I want to find the biaxial strain in the (0001) plane at which TaNb3C2N2 (R-3m) has a mean nearest-neighbour distance of 2.211 Å, to within 0.001 Å. The runs use PBE in VASP. The setup allows runs at -1.6, -0.8, 0, +0.8 and +1.6 %, with no settings in between or beyond these.

At 0 % the result is 2.217 Å. So far the result is too high. It is known that stretching a crystal usually moves its atoms apart. That points to −0.8 % as the next setting, and it gives 2.211 Å. The result is within the tolerance, so no further runs are needed. The search took two runs in total.